Finding the biaxial strain in the (0001) plane at which W4Se5S3 (P3m1) reaches a target volume per atom

We wanted to find the biaxial strain in the (0001) plane at which the volume per atom of W4Se5S3 (P3m1) came to 19.23 Å³, within 0.06 Å³, and answered this with PBE+D3(BJ) calculations in VASP. Only -2, -1, 0, +1 and +2 % were open to calculation, so the answer had to be chosen from among these values.

At 0 %, the first calculation gave 18.91 Å³.

Given a value that was too low, and given that stretching a crystal usually gives it more volume, the search moved to +1 %. The calculation returned 19.23 Å³.

The result was close enough to 19.23 Å³, within the tolerance, and the search stopped here.